## Searching crystals that contain oxygen for a target maximum zone-centre phonon frequency without LO shift

This record asks which of 12 crystals that contain oxygen has a maximum zone-centre phonon frequency without LO shift of 898.47 cm⁻¹, to within 10.00 cm⁻¹. The maximum zone-centre phonon frequency without LO shift is calculated for one candidate at a time with rigid-ion Morse in LAMMPS.

Earlier calculations give the following values of mean nearest-neighbour distance for the candidates:

```
candidate	structure	mean nearest-neighbour distance (Å)
Ba2MgO3	P-3m1	2.49
SiGeSn2O8	Cmmm	1.87
SrSc2TiO6	P4/mmm	2.18
BaCaTiSnO6	I-4	2.12
ZnSiO3	C2/m	1.79
ZrCoO3	R-3	2.07
GeO2	P6_222	1.71
Ba2GeSnO6	P4/mmm	2.13
BaSr2Sn3O9	P-3m1	2.21
BaSiO3	Amm2	1.85
MgCu2SiO4	P-3m1	1.85
Ba3Al2SnO8	Cm	2.06
```

Among crystals that contain oxygen, a larger mean nearest-neighbour distance has mostly gone with a lower maximum zone-centre phonon frequency without LO shift in earlier results. The search used this as a guide.

A first calculation for Ba2MgO3 returns 517.76 cm⁻¹. Too low. Moving to a smaller mean nearest-neighbour distance, the search takes SiGeSn2O8, at 1.87 Å, which returns 931.59 cm⁻¹. Too high. Moving to a larger mean nearest-neighbour distance, the search takes Ba3Al2SnO8, at 2.06 Å, which returns 746.79 cm⁻¹. The search was closed at this point. Its rule, together with the values found so far, narrows the mean nearest-neighbour distance of the crystal sought to between 1.87 Å and 2.06 Å. None of the candidates still untried lies within that range, and the closest result remains SiGeSn2O8's, at 931.59 cm⁻¹.